Biaxial strain in the (0001) plane required for a target band gap of SnS2 (CdI2 type)

Target: a band gap of 1.08 eV for SnS2 (CdI2 type), within 0.01 eV, set by biaxial strain in the (0001) plane. Runs use LDA in Elk. Geometries come from a prior relaxation with PBE+D3(BJ). Settings other than -1.6, -0.8, 0, +0.8 and +1.6 % are not available.

The first run, at 0 %, gives 1.02 eV.

The value is too low. With only one run, the direction is unknown, so -0.8 % is tried next and gives 1.09 eV.

The result is within the tolerance, so the search stops here, after two runs.